### Search among crystals of space group R-3 that contain oxygen by band gap

Which of 13 crystals of space group R-3 that contain oxygen has a band gap of 3.88 eV, within 0.10 eV? The band gap is calculated for one candidate at a time with HSE06 in VASP. With r2SCAN, the crystal structures had been relaxed prior to the calculations reported here. The following table lists the known mean atomic mass of every candidate.

| candidate | mean atomic mass (u) |
|---|---|
| SrTiO3 | 36.7 |
| ZrNiO3 | 39.6 |
| WSe3O12 | 38.3 |
| CaTiO3 | 27.2 |
| CaMgC2O6 | 18.4 |
| ZnGeO3 | 37.2 |
| ZrZnO3 | 40.9 |
| La2CdNiO6 | 54.5 |
| La2TiZnO6 | 48.7 |
| AgNbO3 | 49.8 |
| Li2MoGeO6 | 27.8 |
| Na2TaNbO6 | 41.6 |
| MgTiO3 | 24.0 |

Since earlier results for crystals of space group R-3 that contain oxygen show a smaller band gap mostly where the mean atomic mass is higher, the candidates are chosen with this in mind. The first candidate is CaMgC2O6, with a band gap of 7.20 eV. This is too high, so a crystal with a higher mean atomic mass comes next: ZrZnO3, whose mean atomic mass is 40.9 u. It gives 5.67 eV. With the value above the target, La2CdNiO6 is tried next for its higher mean atomic mass of 54.5 u. The result is 2.33 eV. From a linear estimate through the last two results, the target lies near a mean atomic mass of 48.2 u. The closest remaining candidate is La2TiZnO6, at 48.7 u, which gives 4.73 eV. According to a straight line through the last two results, the target corresponds to a mean atomic mass near 50.8 u. AgNbO3, whose mean atomic mass of 49.8 u is closest among those left, yields 3.87 eV. This is the crystal that was looked for, and the search ends here.